### Target lattice parameter a of TaSe2 (R3m): scan over pressure

This search looked for the pressure at which TaSe2 (R3m) had a lattice parameter a of 3.4666 Å, within 0.0050 Å. All runs used rVV10 in the unnamed code. Calculations were possible only at 0, 2, 4, 6 and 8 GPa, so the search was restricted to these settings.

The search began with a run at 0 GPa and a result of 3.4967 Å. The result was too high, and it is known that pressure usually shortens the lattice parameters. The search therefore moved to 4 GPa, which gave 3.4461 Å. From the last two runs, a linear estimate placed the target near 2.4 GPa. We used the closest available setting, 2 GPa, and obtained 3.4700 Å. That result was close enough to 3.4666 Å, so the search stopped after three runs.